### Selection of a crystal with a given maximum zone-centre phonon frequency without LO shift from crystals of space group I-4m2

Sought is a crystal among 12 crystals of space group I-4m2 whose maximum zone-centre phonon frequency without LO shift is 150 cm⁻¹ (within 20 cm⁻¹). Candidates are calculated one after the other with PET-OMAD-S, using UPET 0.3.1.

The mean atomic mass is already known for each candidate and is listed below.

| candidate | mean atomic mass (u) |
|---|---|
| Cd2HgTe2Se | 126.60 |
| HfPtRuSi2 | 106.16 |
| In2CuAsS2 | 72.04 |
| VWMo2Si8 | 54.28 |
| AlIn2SbP2 | 73.39 |
| TiSi2C3 | 23.34 |
| KLiCdTe2 | 82.73 |
| SnPb4Se5 | 134.24 |
| HfTaNb2C4 | 74.16 |
| Al2GaAsN2 | 37.77 |
| ZrGeO4 | 37.98 |
| AlB2SbP2 | 38.72 |

For crystals of space group I-4m2, earlier results indicate that the maximum zone-centre phonon frequency without LO shift is mostly lower when the mean atomic mass is higher. This trend was applied when selecting candidates.

A first calculation for HfTaNb2C4 yields 641 cm⁻¹.

The value lies above the target, and a candidate with a higher mean atomic mass is taken: SnPb4Se5 (134.24 u), which gives 145 cm⁻¹.

The target of 150 cm⁻¹ is met within the tolerance, so this crystal is the one that was looked for.